**Selecting from crystals that contain gallium by estimated Vickers hardness**

We search among 15 crystals that contain gallium for one with an estimated Vickers hardness of 7.54 GPa within 0.20 GPa, computing one candidate after the other with PBEsol in GPAW 26.7.0. For each candidate, the table gives the formation energy known from earlier calculations.

```
candidate          formation energy (eV/atom)
GaBSbAs (R3m)                           0.075
GaP (zinc blende)                      −0.383
AlGa2Sb3 (P3m1)                        −0.131
GaIn4Sb5 (Imm2)                        −0.087
Ga2AsP (P-4m2)                         −0.339
GaAlAs2 (I-42d)                        −0.367
AlGa2SbAs2 (Imm2)                      −0.241
Ga3InAs4 (P-43m)                       −0.269
GaInSb2 (P3m1)                         −0.079
GaAlSb2 (P3m1)                         −0.118
AlGa4As5 (I-4)                         −0.333
Ga5InAs6 (P3m1)                        −0.279
GaAlAs2 (P3m1)                         −0.359
GaInSb2 (P-4m2)                        −0.098
GaIn3Sb2As2 (Cm)                       −0.146
```

We let earlier results guide the choice: for crystals that contain gallium, the estimated Vickers hardness is mostly lower where the formation energy is higher.

A first calculation for Ga2AsP yields 6.93 GPa. We need a lower formation energy and take GaP, with −0.383 eV/atom. It returns 7.59 GPa. That matches the target 7.54 GPa within the tolerance, and the search stops at this crystal after two runs.